We look for the share of Pb replaced by Sn that brings the shear modulus of PbO (P4/nmm) to 24.12 GPa, within 0.90 GPa, using PBE+D3(BJ) calculations in the unnamed code. The accessible settings are limited to 0, 25, 50, 75 and 100 %.

At 75 % the first run gives 21.33 GPa.
The result falls short of the target. A second run, at 25 %, shows the direction and gives 14.79 GPa.
A straight line through the last two runs reaches the target at about 96 %. The nearest available setting is 100 %, which gives 25.82 GPa.
The target 24.12 GPa lies between the results of the neighbouring settings 75 % and 100 %, yet both miss the tolerance. Closest: 100 %, giving 25.82 GPa. Linear interpolation puts the target at about 91 %.